**The longitudinal speed of sound of crystals that contain copper: a targeted search**

Calculations with CHGNet 0.3.0 in the chgnet package are used to identify which of 14 crystals that contain copper has a longitudinal speed of sound of 7.5 km/s, within 0.2 km/s. The candidates are treated one at a time.

The known mean atomic masses of the candidates are listed in the table below.

| candidate | structure | mean atomic mass (u) |
|---|---|---|
| Co3CuPd4O8 | R-3m | 50 |
| NiCuO4 | Imma | 31 |
| Mg3CuO4 | Pm-3m | 25 |
| Cu2O | Pn-3m | 48 |
| SrCuO2 | P4/mmm | 46 |
| CuAu | P4/mmm | 130 |
| FeCuSO | P3m1 | 42 |
| ZnCu2GeS4 | I-42m | 49 |
| CuCl | wurtzite | 49 |
| Al2CuO4 | spinel | 26 |
| Ni3Cu2SbO8 | R-3m | 39 |
| LaHf2CuO6 | P4/mmm | 66 |
| CuCl | zinc blende | 49 |
| InCuTe2 | I-42d | 108 |

For crystals that contain copper, earlier results indicate that the longitudinal speed of sound is mostly lower where the mean atomic mass is higher. The choice of the next candidate follows this. The first candidate is CuCl (wurtzite), whose longitudinal speed of sound comes out as 4.2 km/s. As the value falls short of the target, the next candidate is chosen with a lower mean atomic mass. This is Mg3CuO4 (25 u), which yields 7.3 km/s. The search is complete, since this crystal meets the target, 7.5 km/s.